## Identification of a crystal with a prescribed volume per atom among crystals that contain manganese

Calculations with PBE in VASP 6.6.1 are performed on one candidate at a time to find which of 13 crystals that contain manganese has a volume per atom of 15.7 Å³, within 0.8 Å³.

The table below lists the known mean atomic mass of each candidate.

| candidate | structure | mean atomic mass (u) |
|---|---|---|
| MnZnAl9W | P-6m2 | 46 |
| MnZnCd2Te4 | Cm | 107 |
| BaMn2CdO6 | P-6m2 | 46 |
| Zr2MnNi3 | P6_3/mmc | 69 |
| Tm3Mn3B | I4_1/amd | 97 |
| Ba2MnMoO6 | Fm-3m | 52 |
| Mn2GeSn2 | Cmce | 84 |
| Ba2MnAsP | Cmc2_1 | 87 |
| LaMnBiAs | I4/mmm | 119 |
| Tb3Mn8Sn4 | P6_3mc | 93 |
| MnCd5Te4Se2 | Cm | 107 |
| SrV12Mn16 | I-42m | 54 |
| SrMn5As3 | Cmcm | 65 |

For crystals that contain manganese, it is known from earlier results that the volume per atom is mostly larger where the mean atomic mass is higher. This relation served as a guide in the search. Calculation of MnZnCd2Te4 as the first candidate yields 33.4 Å³. The value is too high, and MnZnAl9W, having a lower mean atomic mass of 46 u, is therefore examined. It gives 16.1 Å³. This crystal is therefore the one that was sought, and the search was concluded after two runs.